# Tuning the volume per atom of CaSnBi2O6 (R-3) by biaxial strain in the (0001) plane

The aim is to find the biaxial strain in the (0001) plane at which CaSnBi2O6 (R-3) has a volume per atom of 14.920 Å³, to within 0.030 Å³. Calculations were carried out with AM05 in VASP. Calculations are available only at -1.5, -0.75, 0, +0.75 and +1.5 %.

At 0 %, the initial calculation yields 15.075 Å³. So far the value is too high. It is known that stretching a crystal usually gives it more volume. The search therefore continues with -1.5 %, and the result is 14.741 Å³. According to a straight line through the last two values, the target should be met at roughly -0.70 %. The run at -0.75 %, the nearest setting available, gives 14.903 Å³. The result is within the tolerance, so no further runs are needed. The search required three runs in total.